### Setting the biaxial strain in the (001) plane to match a wanted density for SiC (zinc blende)

Goal of this workflow: a density of 3.057 g/cm³ (within 0.006 g/cm³) for SiC (zinc blende), reached by adjusting the biaxial strain in the (001) plane. Each run is a PET-OMat-S calculation in UPET. The set of settings that can be run is fixed to 0, +1, +2 and +3 %.

Our first setting is 0 %, which gives 3.177 g/cm³. The current result is too high. It is known that stretching a crystal usually lowers its density, so the search continues with +2 %. This gives 3.095 g/cm³. Going by a straight line through the two latest results, the target should be at roughly +2.9 %. So we take +3 %, the nearest available, and obtain 3.055 g/cm³. That is close enough to 3.057 g/cm³, and the search ends after three runs.